Biaxial strain in its plane and the film height of Cr3InCl4O4 (single layer)

The aim of this series of runs is to find the biaxial strain in its plane at which the film height of Cr3InCl4O4 (single layer) reaches 5.217 Å, within 0.007 Å. Each run is a PET-OMat-S calculation in UPET 0.3.1. Because runs are possible only at -1.5, -0.75, 0, +0.75 and +1.5 %, any setting outside this list lies beyond what the data set can address.

At 0 %, the starting point, the calculation yields 5.282 Å. This is too high, and a single run does not show which way to move, so a second run is made at -1.5 %, which gives 5.349 Å. A linear estimate from the last two runs places the target near +1.46 %, so the next run is made at the nearest available setting, +1.5 %. It yields 5.218 Å. This is within the tolerance of the target, so the search ended here after three runs.